## Finding the biaxial strain in the (001) plane at which MgAg2GeTe4 (I-4) reaches a chosen mean nearest-neighbour distance

This part asks at which biaxial strain in the (001) plane the mean nearest-neighbour distance of MgAg2GeTe4 (I-4) comes to 2.6778 Å, with a tolerance of 0.0007 Å. To answer this, calculations were run with PET-MAD-S 1.6 in UPET. Only a fixed set of settings is available for the runs, namely -2.4, -1.6, -0.8 and 0 %.

The value at 0 %, the first setting tried, is 2.6872 Å. Because stretching a crystal usually moves its atoms apart, and the value at this point is too high, it makes sense to move to -0.8 %. This run gave 2.6834 Å. The last step went the right way but not far enough, so the next run goes further, to -1.6 %. This gives 2.6797 Å. Since the last step was in the right direction but too small, the next run is made at -2.4 %. The value there is 2.6762 Å. The search ends without a match. The results for -2.4 % and -1.6 % bracket the target of 2.6778 Å, but both are outside the tolerance, and there is no setting between them. The nearest result is 2.6762 Å, from -2.4 %. Drawing a straight line between the two results gives an estimate of about -2.03 % for the target.